Finding a crystal with a given minimum direct gap among crystals that contain sulfur

One candidate at a time, the minimum direct gap is calculated with LDA in SIESTA 5.4.2 until one of 16 crystals that contain sulfur gives 1.36 eV within 0.07 eV. Structures: relaxed with PBE before these calculations.

Candidates with their known mean atomic mass:

```
candidate          mean atomic mass (u)
MgZn4S5 (R3m)                        45
Zn5SeS4 (R3m)                        53
Ag2SO4 (Fddd)                        45
Cd2SeS (P3m1)                        84
HgSnPb4S6 (P-3m1)                   112
NaLiS2 (P3m1)                        24
Sn5Te2SeS2 (I4mm)                    99
Mg8Te3Se4S (P3m1)                    58
Cs2Al2SO3 (R-3m)                     50
Mg2Cd3Te4S (Cm)                      93
Ti2Si2SN4O (Cm)                      26
MgCd2SeS2 (P3m1)                     65
Pb8Te3Se4S (P3m1)                   149
AlGaAu2S4 (I-4)                      77
In4Te2SeS (Cm)                      103
ZnPbSeS (Pmm2)                       96
```

Guide for the search: in crystals that contain sulfur, earlier results pair a higher mean atomic mass mostly with a smaller minimum direct gap.

First candidate: Sn5Te2SeS2, with a minimum direct gap of 0.32 eV. Since the value is below the target, Mg8Te3Se4S follows, with its lower mean atomic mass of 58 u. It gives 1.40 eV. That matches the target within tolerance. The search ends with this crystal.